Matching a set value of volume per atom in a screen of crystals that contain hafnium

The search concerned 11 crystals that contain hafnium. A volume per atom of 9.934 Å³, with a tolerance of 0.400 Å³, was to be found, and the candidates were calculated one at a time at the HISS level with the unnamed plane-wave code. The following table lists the candidates together with their known mean atomic mass.

```
candidate  structure  mean atomic mass (u)
HfGeSe4       I4_1/a                    95
Zr2HfAlN        Cmcm                    80
Hf2TaN          Cmmm                   138
HfTiSi3Ge         C2                    64
HfGeO4        I4_1/a                    53
HfTe         WC type                   153
HfSnO4          Cmmm                    60
HfVSn2O8        Immm                    50
HfAlNi2      Heusler                    81
Hf5Se4          I4/m                   134
Hf2NbN          Cmmm                   116
```

For crystals that contain hafnium, it was found earlier that the volume per atom is mostly larger where the mean atomic mass is higher. This trend is used in selecting candidates.

The calculations began with Zr2HfAlN, whose volume per atom came out as 17.046 Å³. Since the last result was too high, a candidate with a lower mean atomic mass was taken. For HfGeO4 (53 u), 10.186 Å³ was obtained. This crystal meets the tolerance and is recorded as the result of the search, which required two runs.